Target: volume per atom of MgWO4 (P2/c) equal to 10.59 Å³, within 0.02 Å³. The biaxial strain in the (010) plane needed is found from PBEsol calculations in VASP. Runs are possible only at the following settings: -3, -2, -1 and 0 %.

At -2 %, 10.71 Å³ is obtained.

Result so far: too high. It is known that stretching a crystal usually gives it more volume. Accordingly, -3 % was run next and gave 10.60 Å³.

The result lies within the tolerance of the target, so the search was ended after two runs.